Finding the strain along [1-100] under uniaxial stress that gives HfTaVS6 (P3m1) a chosen density

Suppose we want the density of HfTaVS6 (P3m1) to be 5.86 g/cm³, within 0.01 g/cm³. At which strain along [1-100] under uniaxial stress does this happen? We find out through calculations with PBE+D3(BJ), run in GPAW 26.7.0. Only -2, -1, 0, +1 and +2 % are available as settings for the runs, and any answer must be chosen from among them.

A first run at 0 % gives us 5.90 g/cm³. Since the result so far is too high and since stretching a crystal usually lowers its density, the sensible next step is +2 %. Running it gives 5.82 g/cm³. Using a straight line through the last two points, we estimate that the target lies at about +1.0 %. The run at +1 %, the nearest available setting, yields 5.86 g/cm³. The result lies within the tolerance, which means the search is finished. Reaching 5.86 g/cm³ took three runs.